**Which of the films that contain chlorine meets the electron affinity target**

Among 8 films that contain chlorine, one with an electron affinity of 0.851 eV, within 0.100 eV, is sought. Each candidate gets its own revTPSS calculation in VASP. Structures were relaxed beforehand with PBEsol.

Known band gap of the candidates, taken from earlier calculations:

\begin{tabular}{lrrr}
\hline
candidate & crystal structure & film & band gap (eV) \\
\hline
BaHCl(100) & P4/nmm & 10.9 Å & 3.72 \\
Cs2TiCl6(111) & Fm-3m & 17.6 Å & 2.46 \\
Cs2TeCl6(111) & Fm-3m & 18.1 Å & 2.77 \\
CsCl(110) & CsCl type & 11.5 Å & 4.75 \\
Mg2BrCl3(11-20) & P-6m2 & 10.8 Å & 3.44 \\
NaClO3(001) & P2\_1/m & 6.2 Å & 5.69 \\
LiCl(001) & rock salt & 10.1 Å & 6.22 \\
Cs2TiBr2Cl4(110) & Imm2 & 18.0 Å & 1.87 \\
\hline
\end{tabular}

Earlier results for films that contain chlorine show that those with a larger band gap mostly have a smaller electron affinity. This guides the choice. The search begins with Cs2TiCl6(111), whose electron affinity is 4.217 eV. That is too high, so the next candidate should have a larger band gap: NaClO3(001), with 5.69 eV, which gives 1.090 eV. A linear estimate from the last two results points to a band gap near 5.94 eV. The closest remaining candidate is LiCl(001), at 6.22 eV, which gives 0.913 eV. The search ends here, with this crystal as the answer.